At which biaxial strain in the (100) plane does the volume per atom of ZrHf2TiN4 (C2/m) reach 11.010 Å³, within 0.040 Å³? I answer this with r2SCAN calculations in VASP 6.6.1. Keep in mind that the calculations cover just -3, -1.5, 0, +1.5 and +3 %. Values in between were not computed.

I begin with 0 %, which yields 11.238 Å³. The value so far is too high. Since stretching a crystal usually gives it more volume, I know which side to search on, and I try -3 % next. It gives 10.828 Å³. A straight line through the last two runs reaches the target at about -1.7 %. The nearest setting available is -1.5 %, and it gives 11.035 Å³. That is close enough to 11.010 Å³, and the search ends.